### Finding the pressure that gives CaO (rock salt) the wanted mean nearest-neighbour distance

In this exercise, the pressure is varied until the mean nearest-neighbour distance of CaO (rock salt) lies within 0.01 Å of 2.34 Å. The mean nearest-neighbour distance is calculated with PBEsol in VASP. For this exercise, the available settings are limited to 0, 4, 8, 12 and 16 GPa.

The search begins at 0 GPa, which gives 2.39 Å. So far the result is too high, and it is known that pressure usually brings the atoms closer together. The search therefore continues with 8 GPa and obtains 2.34 Å. Since this is within the tolerance, no further runs are needed. In total the search took two runs.